**Finding the pressure that gives Al3GaSb4 (Pmm2) a target volume per atom**

We want to find the pressure at which Al3GaSb4 (Pmm2) has a volume per atom of 21.311 Å³, give or take 0.300 Å³. The runs use PBEsol in VASP. The set of settings that can be run is fixed to 0, 2, 4 and 8 GPa.

The first run, at 0 GPa, gives 27.837 Å³. The current result is too high. It is known that pressure lowers the volume per atom, so the search continues with 2 GPa. This gives 26.208 Å³.

Going by a straight line through the two latest results, the target should be at roughly 8.0 GPa. So we take 8 GPa, the nearest available, and obtain 21.156 Å³. This meets the target within the tolerance. The search took three runs in total.